Searching crystals that contain hafnium for a wanted mean nearest-neighbour distance

Among 15 crystals that contain hafnium, which one reaches a mean nearest-neighbour distance of 2.72 Å, within 0.02 Å? We calculate the mean nearest-neighbour distance with r2SCAN+rVV10 in VASP, candidate by candidate.

We already know the mean atomic mass of every candidate. It is listed below:

| candidate | mean atomic mass (u) |
|---|---|
| Hf2TiSe4S2 (P-3m1) | 87 |
| ZrHfSe2S2 (P-3m1) | 82 |
| Hf2TeSe2S (Pm) | 112 |
| Hf5Se7S3 (P3m1) | 103 |
| HfS2 (P2_1/m) | 81 |
| HfSe (WC type) | 129 |
| HfWSe2S2 (P3m1) | 97 |
| HfSe2 (CdI2 type) | 112 |
| Ba2HfTiO6 (P4/mmm) | 60 |
| HfWTe2Se2 (P3m1) | 129 |
| Ba2HfNbO6 (P4/mmm) | 64 |
| ZrHfCN (P3m1) | 74 |
| HfTiSi2 (Cmmm) | 71 |
| Ce2HfO6 (P-3m1) | 62 |
| LaHfNO2 (Pmma) | 73 |

The trend holds within crystals that contain hafnium. Earlier results link a higher mean atomic mass to a larger mean nearest-neighbour distance in most cases. So the mean atomic mass guides the choice. The search begins with HfWSe2S2, which gives 2.54 Å. The result is too low. Hf2TeSe2S has a higher mean atomic mass, namely 112 u. It comes out at 2.63 Å. The last result is too low. So the next candidate has a higher mean atomic mass: HfSe, at 129 u. It gives 2.71 Å. The target is met by HfSe, at 2.71 Å. This took three runs.